Using G0W0@LDA in ABINIT, we search for the biaxial strain in the (001) plane that gives LiCl (rock salt) a band gap of 8.925 eV, within 0.020 eV. The geometries were not relaxed in this step, but earlier with PBEsol. The settings available for the runs were 0, +1.2, +2.4 and +3.6 %, and no others.

The first run, at 0 %, gives 9.203 eV. Our first run used the outermost setting there is, and the value it gave is too high. That leaves just one side to explore, so we move on to +2.4 %, which yields 8.972 eV. The step helped but fell short, so we push on to +3.6 %. The result is 8.851 eV. The settings +2.4 % and +3.6 % are neighbours, and the target of 8.925 eV lies between their results, yet neither result falls within the tolerance. The closer of the two is +2.4 %, with 8.972 eV. A straight line between the two results reaches 8.925 eV at about +2.9 %.